# Biaxial strain in the (11-20) plane needed to reach a target density in Al2NiCu5 (R-3m)

Using MACE-MPA-0 in MACE 0.3.16, we determine at which biaxial strain in the (11-20) plane the density of Al2NiCu5 (R-3m) comes to 7.484 g/cm³, within 0.020 g/cm³. Keep in mind that runs exist only for -3, -2, -1 and 0 %, so the answer must be one of these settings.

A first calculation at 0 % yields 7.269 g/cm³. The value so far is too low. Since stretching a crystal usually lowers its density, the next setting to try is −1 %, which gives 7.370 g/cm³. Drawing a straight line through the last two points gives about −2.1 % for the target. The nearest setting we can use is −2 %. It gives 7.474 g/cm³. This is close enough to 7.484 g/cm³ to stop, after three runs in total.